**Searching films that contain potassium for a target ionisation energy**

Among 11 films that contain potassium, I look for an ionisation energy of 7.56 eV within 0.20 eV. Each candidate is calculated in turn with HSE06@PBE in GPAW. For the crystal structures, I relied on a prior relaxation performed with PBEsol.

For each candidate, earlier calculations provide the band gap, which I list below.

| candidate | crystal structure | film | band gap (eV) |
|---|---|---|---|
| KNa3O2(111) | – | 13 Å, K at the surface | 1.812 |
| K2HgO2(100) | I4/mmm | 3.9 Å | 3.242 |
| KLuF4(11-20) | R-3m | 3.9 Å | 8.780 |
| K2Tl3I5(110) | – | 15 Å, K at the surface | 2.399 |
| K4ZnP2(11-20) | R-3m | 8.4 Å | 0.931 |
| KNaF2(11-20) | R-3m | 7.0 Å | 6.831 |
| K4NaCl5(001) | I4/m | 12.3 Å | 6.274 |
| KF(110) | rock salt | 20.6 Å | 6.681 |
| K2Na3Cl5(001) | – | 14 Å, K at the surface | 5.858 |
| RbKPtC2(11-20) | – | 10 Å, Rb at the surface | 1.582 |
| KBiS2(11-20) | R-3m | 10.2 Å | 1.837 |

Since earlier results for films that contain potassium mostly pair a larger band gap with a higher ionisation energy, I use the band gap to pick which candidate to try.

I begin with KLuF4(11-20) and find an ionisation energy of 9.89 eV. The result exceeds the target. I therefore choose K2Na3Cl5(001), whose band gap is smaller at 5.858 eV, and obtain 6.56 eV. Following a straight line through the last two results, the target should lie near a band gap of 6.735 eV. The closest remaining candidate, KF(110) at 6.681 eV, gives 7.43 eV. I therefore take this crystal as the one I was looking for, since its result meets the target within the tolerance. In total I made three runs.